# Searching among crystals of space group Imm2 for a given entropy at 298 K

This search runs through 10 crystals of space group Imm2 to find an entropy at 298 K of 28.4 J/(K·mol of atoms), allowing 0.6 J/(K·mol of atoms). Calculations with PBEsol in VASP are done for one crystal at a time. The mean nearest-neighbour distance of each candidate is known from earlier calculations and is listed below.

| candidate | mean nearest-neighbour distance (Å) |
|---|---|
| B3PN2 | 1.6404 |
| AlIn2P3 | 2.4240 |
| MgCd2S3 | 2.4703 |
| AlNiCu | 2.4810 |
| In3AsP2 | 2.5589 |
| Ga3Sb2P | 2.4553 |
| AlGaInSb3 | 2.6916 |
| In3Sb2P | 2.6430 |
| Al3Sb2P | 2.4749 |
| Al2InP3 | 2.3899 |

The choice is guided by earlier results for crystals of space group Imm2. In these, a larger mean nearest-neighbour distance mostly accompanies a higher entropy at 298 K. The first candidate is In3Sb2P. Its entropy at 298 K comes out as 40.6 J/(K·mol of atoms). This is too high, so a crystal with a smaller mean nearest-neighbour distance is next: Al2InP3, with 2.3899 Å. It gives 24.9 J/(K·mol of atoms). A straight line through the last two results puts the target at a mean nearest-neighbour distance of about 2.4463 Å. Of the remaining candidates, Ga3Sb2P is nearest, with 2.4553 Å. It gives 34.8 J/(K·mol of atoms). By a linear estimate from the last two results, the target corresponds to a mean nearest-neighbour distance near 2.4130 Å. AlIn2P3, with 2.4240 Å, is the closest remaining candidate and gives 28.6 J/(K·mol of atoms). The result matches the target of 28.4 J/(K·mol of atoms) within the tolerance. This crystal is the one looked for.